### Locating a required band gap among crystals of three elements

This search aims to identify, among 13 crystals of three elements, one whose band gap equals 8.2 eV within 0.2 eV. The band gap of each candidate is computed individually with mTASK in VASP 6.6.1. Prior to these calculations, the structures had been relaxed with r2SCAN. For all candidates, the mean atomic mass is available beforehand, as listed below.

```
candidate,structure,mean atomic mass (u)
CoPtCl6,R-3,58.3
In7As6P,R3m,91.7
VGa3O7,R3m,33.8
Ca3SiS,Imma,36.1
Si3SnO8,C2/m,27.6
Al3Ga2Sb5,I-4m2,82.9
MgAl2O4,spinel,20.3
Sn4S7O,R3m,59.6
ZrHf3O8,P-43m,62.9
Mg2AuAs,Heusler,80.1
CdSiP2,P-4m2,50.6
Si5SnAs8,Pm,61.3
CdGeAs2,I-42d,83.7
```

For crystals of three elements, the band gap is mostly smaller where the mean atomic mass is higher, according to earlier results. This relation informs the selection.

The first calculation concerns Sn4S7O. Its band gap comes out at 2.1 eV. This is below the target, so a crystal with a lower mean atomic mass is taken next. The choice is Si3SnO8, whose mean atomic mass is 27.6 u, and it gives 5.5 eV. To bring the result up, a candidate with a lower mean atomic mass is needed. The next calculation is for MgAl2O4, with a mean atomic mass of 20.3 u, and gives 8.3 eV. The result matches the target of 8.2 eV within the tolerance, so this crystal is the one sought, found after three runs.